Tuning the density of Sr3Ru2O7 (I4/mmm) through the strain along [110] under uniaxial stress

We searched for the strain along [110] under uniaxial stress that gave Sr3Ru2O7 (I4/mmm) a density of 5.951 g/cm³, within 0.005 g/cm³. The calculations used SevenNet-0 in SevenNet 0.13.0. The available settings were -4.5, -3, -1.5 and 0 %. No others could be used.

The search began at 0 %, which gave 5.889 g/cm³. The current value was too low. The next step followed from the fact that stretching a crystal usually lowers its density. We chose -1.5 %. It gave 5.922 g/cm³.

The linear estimate from the last two runs was about -2.8 %. The nearest setting we could use was -3 %. There the value was 5.953 g/cm³. With 5.953 g/cm³ at -3 %, the target was met. In total we made three runs.